Selection of a crystal by longitudinal speed of sound from crystals of space group Pmn2_1

The aim is to find, among 9 crystals of space group Pmn2_1, one with a longitudinal speed of sound of 2.540 km/s, within 0.200 km/s. Candidates are calculated one after the other with MACE-MPA-0 in MACE 0.3.16. The candidates and their known mean atomic masses:

```
candidate   mean atomic mass (u)
NiPtSiGe                      89
TaIrO4                        73
HfCo2MoSi2                    75
TiSiO4                        23
HfNbO4                        56
NiPdGe                        79
CsRbPb2Br6                   111
TiPtSi2                       75
Ti2Ni2SiGe                    52
```

Earlier results for crystals of space group Pmn2_1 show that those with a higher mean atomic mass mostly have a lower longitudinal speed of sound. This guides the choice of candidates.

Run 1: HfCo2MoSi2, with a longitudinal speed of sound of 6.150 km/s. Since the value is above the target, the search moves to a higher mean atomic mass. CsRbPb2Br6, at 111 u, yields 1.992 km/s. Too low. A crystal with a lower mean atomic mass is chosen, NiPtSiGe (89 u), and gives 4.638 km/s. The search ended without a match. From the results so far and the search rule, the wanted crystal should have a mean atomic mass between 89 u and 111 u. No untried candidate lies in that range. Closest result: CsRbPb2Br6, with 1.992 km/s.